We look for a crystal with an ionisation energy of 5.05 eV, within 0.10 eV. There are 14 films with (001) faces to choose from. Each candidate is calculated on its own, with PBEsol in VASP. The table below shows the mean nearest-neighbour distance for each candidate. These values come from earlier calculations.

```
candidate      crystal structure                     film  mean nearest-neighbour distance (Å)
OsSe2(001)                  Pa-3                   11.9 Å                                 2.41
TiGeO4(001)               P2_1/c                    4.9 Å                                 1.80
Sc3Ga2N5(001)               C2/m                   19.7 Å                                 2.07
SrZrO3(001)                 Pnma                    5.8 Å                                 2.08
Sc2AlN3(001)                Immm                   18.3 Å                                 2.10
Li2CO3(001)                 C2/c                    8.4 Å                                 1.49
HfTiO4(001)                 C2/m                    6.5 Å                                 1.89
SrS(001)                       –  15 Å, Sr at the surface                                 2.96
Ba2ZnO3(001)                C2/c                   12.4 Å                                 2.16
ZrO2(001)                 rutile                    4.8 Å                                 2.00
LiScO2(001)             P4_12_12                    6.6 Å                                 1.90
ZnWO4(001)                  P2/c                    7.4 Å                                 1.86
ZnSiO3(001)                 C2/m                   11.0 Å                                 1.77
MgNb2O5(001)                Cmcm                    9.8 Å                                 1.92
```

For films with (001) faces, earlier results show that a larger mean nearest-neighbour distance mostly goes with a lower ionisation energy. We use this to pick the next candidate.

For HfTiO4(001), the first candidate, the ionisation energy is 6.73 eV.

This is too high. So we pick a crystal with a larger mean nearest-neighbour distance: OsSe2(001), with 2.41 Å. It gives 4.84 eV.

The result is too low, so we go to a smaller mean nearest-neighbour distance. The next candidate is Ba2ZnO3(001) (mean nearest-neighbour distance 2.16 Å). We get 4.16 eV.

Ba2ZnO3(001) gives a result further from the target. This contradicts the rule of thumb. Other things besides the mean nearest-neighbour distance matter. We keep searching. Being too low, this points towards a smaller mean nearest-neighbour distance. The candidate MgNb2O5(001), with a mean nearest-neighbour distance of 1.92 Å, gives 4.70 eV.

This is too low. So we pick a crystal with a smaller mean nearest-neighbour distance: LiScO2(001), with 1.90 Å. It gives 5.03 eV.

This is the crystal we were looking for.